# Finding the pressure that gives AuCl3 (P2_1/c) a wanted lattice parameter c

Here we search for the pressure that gives AuCl3 (P2_1/c) a lattice parameter c of 6.149 Å, within 0.020 Å, using r2SCAN+D3(BJ) in VASP. Keep in mind that runs can be done at 0, 0.5, 1, 1.5 and 2 GPa and nowhere in between.

We start at 0 GPa and get 6.365 Å. The value is too high. Since pressure usually shortens the lattice parameters, the next setting to try is 0.5 GPa, which gives 6.216 Å. That step went the right way but not far enough, so we go on to 1.5 GPa. It gives 6.075 Å. A linear estimate from the last two runs points to about 0.98 GPa, so we run at 1 GPa, the closest setting, and get 6.147 Å. This is within the tolerance, so the search stops here.